### Target Young's modulus within a group of crystals that contain cadmium

Question: which of 8 crystals that contain cadmium has a Young's modulus of 77 GPa, within 3 GPa? The Young's modulus is calculated with SevenNet-0 in SevenNet, one candidate at a time. Known formation energy, taken from earlier calculations, per candidate:

```
candidate	structure	formation energy (eV/atom)
AlInCdO4	R3m	-1.91
ZnCdO2	P-4m2	-1.23
TiCdSO2	P4/mmm	-1.72
YCdPd	P-62m	-0.71
Cd4TeSeS2	Cm	-0.58
MgZn2Cd3O6	Cm	-1.45
MnCdSeS	Cm	-0.55
Cd8Te4Se3S	P3m1	-0.54
```

For crystals that contain cadmium, earlier results indicate that the Young's modulus is mostly lower where the formation energy is higher. The search uses this to decide which candidate to try.

The search starts with MnCdSeS. The result is 33 GPa. Below the target. A lower formation energy is needed, so YCdPd comes next, with −0.71 eV/atom. Its result is 35 GPa. This is too low. The next candidate is ZnCdO2, whose formation energy is lower, at −1.23 eV/atom. It gives 77 GPa. This is the one that was looked for, with the target of 77 GPa met.